## The mean nearest-neighbour distance of NbMo (Cmmm) as a function of biaxial strain in the (100) plane

Calculations with LDA, performed in GPAW 26.7.0, are used to determine the biaxial strain in the (100) plane at which the mean nearest-neighbour distance of NbMo (Cmmm) equals 2.71 Å to within 0.01 Å. Calculations are available only at the following settings: -1.5, 0, +1.5 and +3 %.

The search begins at +3 %, where the result is 2.77 Å. The result up to this point is too high. Given that stretching a crystal usually moves its atoms apart, the setting 0 % is examined next. It gives 2.73 Å. According to a linear estimate based on the last two runs, the target should be met at about -1.5 %. At -1.5 %, the nearest setting that can be used, the result is 2.71 Å. The result lies within the tolerance, so the search is concluded.